We have 11 crystals that contain tungsten and want the one whose minimum direct gap is 1.44 eV, give or take 0.03 eV. Using r2SCAN+rVV10 in VASP, we compute the minimum direct gap candidate by candidate. Before these calculations, the crystal structures were relaxed with a different method, rev-vdW-DF2. Here are the candidates with their known mean atomic mass:

```
candidate    structure  mean atomic mass (u)
WMo2O6            P3m1                  52.4
WMoSe4              Cc                  99.3
WMo3Te8           Imm2                 124.4
WMoTe2Se2         P3m1                 115.5
WMo3Se8           Imm2                  92.0
WMoO6           Pmn2_1                  47.0
WMoTe2Se2        P-6m2                 115.5
W4Te7Se           P3m1                 142.3
W2Mo2Te5Se3       P3m1                 119.5
ZrWO5           Pmc2_1                  50.7
WMoO4            P-6m2                  57.3
```

Earlier results give a guide for crystals that contain tungsten: when the mean atomic mass is higher, the minimum direct gap is mostly smaller. We begin with WMo3Se8, which gives 1.30 eV. Since the result is below the target, we pick WMoO4, with a lower mean atomic mass of 57.3 u. Result: 1.46 eV. That is within the tolerance, so the search is over.